Here we search for the pressure that brings the band gap of LiGeBO4 (I-4) to 4.753 eV within 0.010 eV, using PBEsol in VASP. Only 0, 1.5, 3 and 6 GPa can be chosen as settings for a run.

Our first calculation is at 0 GPa. It gives 4.636 eV. With the first run at one end of the range giving too low a value, the search can only continue toward the other end. The next step is 3 GPa, which yields 4.754 eV. This is close enough to 4.753 eV, so the search is complete after two runs.